Calculations at the PBE+D4 level in CP2K 2026.2 are used here to find, one by one, which of 9 crystals that contain tellurium has a band gap of 0.433 eV, within 0.030 eV. Relaxation of the structures had been done with PBE+D3(BJ) before this step. The table gives the known mean atomic mass of every candidate.

\begin{tabular}{lrr}
\hline
candidate & structure & mean atomic mass (u) \\
\hline
Ga4TeSe3 & P3m1 & 80.4 \\
Al2In2Te3Se3 & Pm & 90.3 \\
Ga2TeSe & P3m1 & 86.5 \\
Ga4TeSe2S & P2/m & 74.6 \\
BiSb3Te6 & Cm & 134.0 \\
Ga4Te2SeS & P3m1 & 80.6 \\
GaTlTeSe & P3m1 & 120.2 \\
As8Te9 & R-3m & 102.8 \\
Al4Te2SeS & P3m1 & 59.3 \\
\hline
\end{tabular}

For crystals that contain tellurium, earlier results indicate that band gap mostly falls where mean atomic mass is higher. The search uses this to pick candidates.

1. The first candidate is Ga2TeSe, with a band gap of 0.155 eV.
2. Too low. Next is Ga4TeSe2S, whose mean atomic mass of 74.6 u is lower, with a result of 0.715 eV.
3. Joining the last two results by a straight line gives a mean atomic mass of about 80.6 u. Ga4Te2SeS, with 80.6 u, is nearest among those left and yields 0.438 eV.

With this result the crystal that was looked for has been found.